## Locating the strain along the line at right angles to a shortest lattice vector under uniaxial stress at which W3MoS8 (single layer) attains a required minimum direct gap

To identify the strain along the line at right angles to a shortest lattice vector under uniaxial stress giving a minimum direct gap of 2.012 eV (tolerance 0.010 eV) for W3MoS8 (single layer), we performed GFN1-xTB calculations in tblite at several settings. Runs are available at -2, -1, 0, +1 and +2 % and at no other settings.

At +1 %, the calculated value is 1.885 eV. Since the first value is below the target and its dependence on the setting is not yet known, a second run at 0 % was made. The result is 1.948 eV.

The last two values, joined by a straight line, point to about −1.0 %. Since −1 % is the closest available setting, it was used next and gives 2.009 eV. This meets the target within the tolerance, and the search is therefore complete.